The question here is at which biaxial strain in the (001) plane the volume per atom of AlGa4Sb2As3 (Cm) reaches 26.14 Å³, within 0.05 Å³. I answered it with SevenNet-l3i5 calculations in SevenNet 0.13.0. I could run the calculations only at the following settings: -1.6, -0.8, 0, +0.8 and +1.6 %.

My first calculation was made at +1.6 % and gave 26.49 Å³. It is known that stretching a crystal usually gives it more volume. Because the current value was too high, this pointed to 0 % as the next setting, and the run there gave 26.02 Å³.

Since the target falls between the values at 0 % and +1.6 %, the next run was at +0.8 %, between the two. The result was 26.25 Å³. The search ended without a match. The target of 26.14 Å³ falls between the results for the neighbouring settings 0 % and +0.8 %, but both lie outside the tolerance. I report +0.8 % as the closest, at 26.25 Å³, and linear interpolation places the target near +0.42 %.